For NbVO5 (Cm), the biaxial strain in the (001) plane giving a density of 4.137 g/cm³, within 0.007 g/cm³, was sought. The runs used PET-OMAD-S in UPET. Runs were available for -1.5, 0, +1.5 and +3 %, and only for these.

The first run, at 0 %, gave 4.088 g/cm³. −1.5 % was run next and gave 4.142 g/cm³. It lay on the side indicated by physics, since stretching a crystal usually lowers its density and the value so far had been too low.

Since this met the target within the tolerance, the search was complete after two runs. Exactly 4.137 g/cm³ corresponded to about −1.36 %, by interpolation between the runs.